For GaSb (zinc blende), the pressure is varied until the lattice parameter a comes to 6.0700 Å, within 0.0070 Å. The calculations use PBEsol in Quantum ESPRESSO 7.5. Runs are possible at 0, 1, 2, 3 and 4 GPa only.

At 0 GPa, the result is 6.1073 Å. The search moves to 2 GPa, because the value is too high and pressure usually shortens the lattice parameters. At 2 GPa the result is 6.0370 Å.

A straight line through the last two runs reaches the target at about 1.1 GPa. The nearest available setting is 1 GPa, which gives 6.0711 Å. This is within the tolerance, and the search ends after three runs.